## Searching among crystals of four elements for a given band gap

Calculations with r2SCAN+rVV10, carried out in VASP for one candidate after another, are used to find which of 14 crystals of four elements has a band gap of 4.022 eV within 0.200 eV. Before these calculations, all structures were relaxed with PBEsol.

As a guide, the known mean atomic mass of each candidate is collected in the table that follows.

| candidate | mean atomic mass (u) |
|---|---|
| Mg2SiGeN4 (P2_1) | 25.67 |
| Al3GaAsN3 (Amm2) | 33.45 |
| Zn4CdAu2Pd (R-3m) | 109.29 |
| MnFeNi3Pt3 (P-4m2) | 109.01 |
| Hf2TiCN2 (P-3m1) | 74.15 |
| Al2Ga2GeO8 (C2/m) | 30.31 |
| La2MnCoSi2 (P-4m2) | 74.64 |
| AlGaInSb3 (P3m1) | 96.13 |
| AlGaAg2Te4 (I-4) | 102.86 |
| Al2GaInSb4 (Pm) | 90.69 |
| Sc2AlInN4 (Cm) | 35.97 |
| Al2SiGeO7 (Cm) | 24.24 |
| AlB2AsP2 (P3m1) | 30.91 |
| BaSr2Sn3O9 (P4/mmm) | 54.18 |

Among crystals of four elements, a higher mean atomic mass has mostly gone together with a smaller band gap in earlier results, and the search makes use of this.

1. Calculated first, Al2Ga2GeO8 has a band gap of 3.641 eV.
2. Since the value falls short of the target, the search moves to Al2SiGeO7, whose mean atomic mass of 24.24 u is lower. Its result is 4.410 eV.
3. The linear estimate from the last two results is a mean atomic mass of about 27.30 u. Closest to this among those left is Mg2SiGeN4 at 25.67 u, giving 4.018 eV.

Here the target of 4.022 eV is met, and the crystal in question has been found after three runs.